Calculations with r2SCAN in Quantum ESPRESSO 7.5 locate the share of Zn replaced by Cu at which the density of states near the Fermi level of ZnO (rock salt) comes to 0.37 states/eV per atom, accepting a deviation of 0.03 states/eV per atom. The structures come from a prior relaxation with PBEsol. We compute this quantity only at 25, 50, 75 and 100 %.

A first calculation at 25 % gives 0.18 states/eV per atom. The search starts at one end of the range, where the value turns out too low. The remaining settings all lie on one side, and the run with 50 % returns 0.36 states/eV per atom. This result lies within the tolerance, and the search ends.